Which isotropic strain puts the band gap of BeS (zinc blende) at 2.73 eV, allowing 0.01 eV either way? Runs with LDA in the unnamed code provide the answer. Runs were possible at a fixed set of values, namely -3, -2.5, -1.5, -1, 0, +0.5, +1, +2 and +2.5 %.

A first run at +2.5 % returns 2.98 eV. Starting at one end of the range gave a value above the target. The search can now only go in one direction. It continues with 0 %. The result there is 2.82 eV. By a linear estimate, the target lies near -1.41 %. The next run uses the closest setting, -1.5 %. It returns 2.72 eV. This meets the target closely enough, and the search ends.